At which strain along [100] under uniaxial stress does the uniaxial stress of WMoO6 (P4/n) reach −1.371 GPa, within 0.300 GPa? We answer this with PBEsol calculations in VASP 6.6.1. We can run calculations at -2, -1, +1 and +2 %, and at no other settings.

We start at +2 %, which gives 2.390 GPa. It is well established that more stretching needs more tensile stress. With the current value too high, the sensible next choice is +1 %, and it yields 1.269 GPa. A linear estimate from the last two results puts the target near −1.4 %. We therefore run at −1 %, the closest available setting, and obtain −1.469 GPa. The result falls within the tolerance, which completes the search in three runs.